At which strain along [001] under uniaxial stress does the transverse strain of AlGaBi2 (P-4m2) come to 0.65 %, within 0.07 %? Calculations with PBE, run in GPAW 26.7.0, are used to answer this. Calculations are possible at -2, -1, +1 and +2 % and at no other setting.

A first run at -1 % gives 0.34 %.
The value so far is too low. Since a crystal that is stretched in one direction usually shrinks across it, -2 % was run next. It gave 0.67 %.
This result lies within the tolerance, so no further runs are needed. Total: two runs.
Exactly 0.65 % would be expected at about -1.94 %, interpolating between runs.